This search goes through 17 crystals that contain aluminium to find a band gap of 1.04 eV within 0.09 eV. The calculations use PBE in VASP, one candidate at a time. Previous calculations give the formation energy of all candidates. They are shown in the following table.

```
candidate     structure  formation energy (eV/atom)
YAlIn2N4          I-42m                       -0.63
Sc2Al2SiO8           Cm                       -3.00
YAl6Cu6            Immm                       -0.36
Y4AlN5             R-3m                       -1.50
Al5SbP4            Imm2                       -0.50
AlIn5As2N4           Cm                       -0.01
TaNbAl2Fe4         R-3m                       -0.44
ScAl2Ga4InN8      I-4m2                       -0.71
Al4Ga3InN8          P-4                       -0.83
AlInCu2O4         P-31m                       -1.56
CsSrAl7Ge          P4mm                       -0.07
Al2InSbAs2           Cm                       -0.30
Al2Ga4Bi3P3       P-4m2                       -0.11
Al4In4SbAs7          Pm                       -0.31
AlGa4In3P8           Pm                       -0.36
Al2CoNi2           Imm2                       -0.26
AlGa3B2P6            Pm                       -0.26
```

Among crystals that contain aluminium, a higher formation energy mostly goes with a smaller band gap. This is known from earlier results. We use it to choose the next candidate.

The first calculation, for TaNbAl2Fe4, gives 0.29 eV.

This result is too low, so the next candidate should have a lower formation energy. It is Al4Ga3InN8, with a formation energy of -0.83 eV/atom, and gives 2.27 eV.

A linear estimate from the last two results places the target near a formation energy of -0.59 eV/atom. The closest remaining candidate is YAlIn2N4, at -0.63 eV/atom, which gives 1.09 eV.

This crystal is the one that was sought. Its value matches the target of 1.04 eV within the tolerance.